This search looked among 10 point defects in crystals that contain cobalt for one with a substitution energy of 1.9 eV, within 0.1 eV. Candidates were calculated one after another using PET-OMat-S in UPET. The table below lists the change in volume per atom of the candidates, taken from earlier calculations.

```
candidate   crystal structure                      defect  change in volume (%)
MnCo2Si               Heusler  Sb-doped, cell of 32 atoms                   2.7
Mn2CoIrGe2              P-6m2  Ru-doped, cell of 36 atoms                  -0.4
CoRh                  WC type  Ni-doped, cell of 36 atoms                   0.0
CoNiSi4                P4/nmm  Ga-doped, cell of 48 atoms                   0.6
YCo4B                  P6/mmm  Hf-doped, cell of 36 atoms                  -1.2
FeCo                     R-3m  Zn-doped, cell of 32 atoms                   0.3
V3Co                    Pm-3n  Fe-doped, cell of 32 atoms                   0.0
Al5Co2               P6_3/mmc  Sn-doped, cell of 28 atoms                   2.8
FeCoB                    Fmmm  Cu-doped, cell of 36 atoms                   0.2
AlCo2Si2                P-3m1  Fe-doped, cell of 30 atoms                  -0.3
```

Earlier results for point defects in crystals that contain cobalt showed that those with a larger change in volume per atom mostly had a higher substitution energy. This guided the choice of candidates. Ga-doped CoNiSi4 was taken as the first candidate. Its substitution energy was 0.3 eV. To raise the value, a larger change in volume per atom was needed. Sn-doped Al5Co2, with a change in volume per atom of 2.8 %, came next and gave 1.9 eV. The search ended here, since this crystal was the one being looked for.